Determination of the thickness of a film with (0001) faces at which Cu (P6_3/mmc) attains a prescribed mean nearest-neighbour distance

For Cu (P6_3/mmc), the thickness of a film with (0001) faces is sought at which the mean nearest-neighbour distance equals 2.533 Å within a tolerance of 0.001 Å. The calculations are done with EAM in LAMMPS. A run may be performed at each of the settings 4.1, 6.2, 10.3 and 14.5 Å, but at no other setting.

The first run, at 10.3 Å, gives 2.537 Å.

This exceeds the target. To learn which way to go, a second run is made at 14.5 Å, which gives 2.542 Å.

The last step went in the wrong direction, so the next run is made on the other side, at 4.1 Å. It gives 2.514 Å.

As the target lies between the results at 4.1 Å and 10.3 Å, a setting between them, 6.2 Å, is tried next. It gives 2.533 Å.

This is within the tolerance, and the search ends here.